Finding, among gallium vacancies, a crystal that meets a required defect formation energy

Which of 9 gallium vacancies has a defect formation energy of 9.218 eV, within 0.300 eV? Calculations with PBEsol in the unnamed code answer this, one candidate at a time. Earlier calculations provide the outward shift of the neighbours for every candidate, as collected below.

```
candidate    crystal structure                                       defect  mean outward shift of neighbours (Å)
AlGa4As4P                   Cm   Ga vacancy (site 4 of 4), cell of 29 atoms                                 -0.21
Ga2FeTe4                 P-42m                 Ga vacancy, cell of 27 atoms                                 -0.48
SrGa2Te2Se2               Cccm                 Ga vacancy, cell of 27 atoms                                 -0.17
Ga6PN5                      Cm   Ga vacancy (site 2 of 6), cell of 23 atoms                                  0.23
ZnGa2S4                    I-4   Ga vacancy (site 2 of 2), cell of 34 atoms                                 -0.07
GaBO3                     R-3c                 Ga vacancy, cell of 39 atoms                                  0.13
ScGaCu2O4                P-3m1                 Ga vacancy, cell of 31 atoms                                  0.18
GaInAsN                    R3m                 Ga vacancy, cell of 27 atoms                                  0.04
Ga2In2Sb3As                 Cm  Ga vacancy (next to 4 Sb), cell of 31 atoms                                 -0.41
```

For gallium vacancies, earlier results suggest a simple guide: a larger outward shift of the neighbours usually comes with a higher defect formation energy. The choice of candidates follows this rule.

We begin with the Ga vacancy in Ga2FeTe4, for which the calculation gives 1.398 eV.

Being too low, this points towards a larger outward shift of the neighbours. The candidate the Ga vacancy in GaBO3, with an outward shift of the neighbours of 0.13 Å, gives 10.244 eV.

On a linear estimate from the last two results, the target corresponds to an outward shift of the neighbours of roughly 0.06 Å. The closest remaining candidate is the Ga vacancy in GaInAsN, at 0.04 Å, which yields 2.471 eV.

The search ends after three runs without a crystal that meets the requirement. Both the values obtained and the guiding rule indicate that an outward shift of the neighbours between 0.04 Å and 0.13 Å would be needed, yet no untried candidate has an outward shift of the neighbours in that range. Of the crystals examined, the Ga vacancy in GaBO3 came nearest, with 10.244 eV.